Screening crystals that contain silicon for a chosen minimum direct gap

The search covers 9 crystals that contain silicon, looking for a minimum direct gap of 4.37 eV within 0.20 eV, and each candidate is calculated individually with LAK in VASP 6.6.1. The crystal structures were relaxed beforehand with PBEsol.

The mean atomic mass, known beforehand for all candidates, is given in the table below.

\begin{tabular}{lrr}
\hline
candidate & structure & mean atomic mass (u) \\
\hline
ZrSi3O8 & Cmmm & 25.3 \\
TiSiC2 & P-4m2 & 25.0 \\
SnSiO4 & I4\_1md & 35.1 \\
SiGe2Sn & Fmm2 & 73.0 \\
Ti5Pt5Si2Ge3 & R3m & 99.3 \\
Si4GeC5 & R3m & 24.5 \\
MgSiN2 & Pna2\_1 & 20.1 \\
Mg2SiO4 & spinel & 20.1 \\
SiGeSn2O8 & Cmmm & 38.8 \\
\hline
\end{tabular}

Earlier results for crystals that contain silicon show that those with a higher mean atomic mass mostly have a smaller minimum direct gap, which helps guide the choice of the next candidate.

1. SiGeSn2O8 was calculated first and gives a minimum direct gap of 2.47 eV.
2. As the result lies below the target, the search continues with MgSiN2, where the mean atomic mass is lower at 20.1 u, and obtains 5.59 eV.
3. A straight line through the last two results puts the target at a mean atomic mass of about 27.4 u. Of the remaining candidates, ZrSi3O8 comes closest at 25.3 u, and it gives 3.68 eV.
4. Drawing a straight line through the two most recent results suggests a mean atomic mass near 23.4 u, so the next candidate is Si4GeC5, with 24.5 u, which yields 4.28 eV.

That matches the target of 4.37 eV, and the search ends after four runs.